Calculations with SOGGA11 in VASP are used to determine the biaxial strain in the (0001) plane at which Co3Pt2 (P-3m1) attains a strain normal to the plane of -1.060 %, to within 0.100 %. The search is confined to the settings -1.5, -0.75, +0.75 and +1.5 %, since these are the only ones at which a run can be made.

A first calculation at -1.5 % yields 1.024 %.

It is known that a crystal that is stretched in a plane usually gets thinner across it. With the current value too high, this fixes the side on which the search must continue, and the run with -0.75 % returned 0.512 %.

A linear estimate from the last two results places the target at about +1.55 %, so the next run is made at +1.5 %, the closest setting available, and gives -1.088 %.

The result falls within the tolerance of the target, and the search is complete after three runs.

The table below summarises the full sequence of runs just described, from the first to the last.

```
strain (%)  normal strain (%)
-1.5                    1.024
-0.75                   0.512
1.5                    -1.088
```